# Screening crystals of four elements for a given maximum zone-centre phonon frequency without LO shift

Which of 13 crystals of four elements has a maximum zone-centre phonon frequency without LO shift of 349 cm⁻¹, within 30 cm⁻¹? The maximum zone-centre phonon frequency without LO shift is calculated with PBE in VASP 6.6.1, one candidate at a time.

Each candidate's volume per atom is known from earlier calculations and appears in the following table.

| candidate | volume per atom (Å³) |
|---|---|
| CdGePN (P3m1) | 18.77 |
| Cs2ZrWCl6 (P-3m1) | 29.31 |
| Al3GaSb3As (R3m) | 28.46 |
| Ba2LaNbO6 (Fm-3m) | 16.67 |
| LaTaPb2O6 (P4/mmm) | 16.55 |
| Na2TaNbO6 (P4mm) | 12.68 |
| Al4SbAs2P (R3m) | 24.41 |
| ZnAl3FeNi3 (P4mm) | 12.01 |
| GaIn3Bi2As2 (P-4m2) | 33.10 |
| CsPH2O4 (P2_1) | 15.51 |
| BaTi2PbO6 (Pmm2) | 14.03 |
| Cs2InCuBr6 (Fm-3m) | 32.75 |
| CuBiSeO (P4/nmm) | 17.79 |

For crystals of four elements, earlier results show that the maximum zone-centre phonon frequency without LO shift is mostly lower when the volume per atom is larger, so the next candidate is chosen with that in mind.

The first candidate is Na2TaNbO6, and its maximum zone-centre phonon frequency without LO shift comes out as 871 cm⁻¹.

The result is too high. Next is CdGePN, whose volume per atom is larger at 18.77 Å³, and it gives 686 cm⁻¹.

A linear estimate puts the target near a volume per atom of 29.86 Å³, so Cs2ZrWCl6, the nearest remaining at 29.31 Å³, comes next. The result is 266 cm⁻¹.

By a straight line through the last two results, the target lies at a volume per atom of roughly 27.23 Å³. Next is Al3GaSb3As (28.46 Å³), with a result of 341 cm⁻¹.

This crystal meets the target within the tolerance, which ends the search.